## Finding the share of Se replaced by Te that gives MgSe (rock salt) a chosen lattice parameter a

The task is to find the share of Se replaced by Te at which MgSe (rock salt) has a lattice parameter a of 5.4769 Å, to within 0.0200 Å. The calculations use r2SCAN in the unnamed code. Only the following settings are available for runs: 0, 25, 50, 75 and 100 %.

Starting at 100 %, we find 5.9491 Å.

The result at the extreme setting exceeds the target, which leaves settings on a single side. Of these, 50 % is the next to run, and it returns 5.7313 Å.

The change was in the right direction but too small. Going further, to 0 %, we find 5.4721 Å.

Since this is within the tolerance, the search is finished after three runs.

The table below lists every run described above, in the order in which it was carried out.

```
share replaced (%),a (Å)
100,5.9491
50,5.7313
0,5.4721
```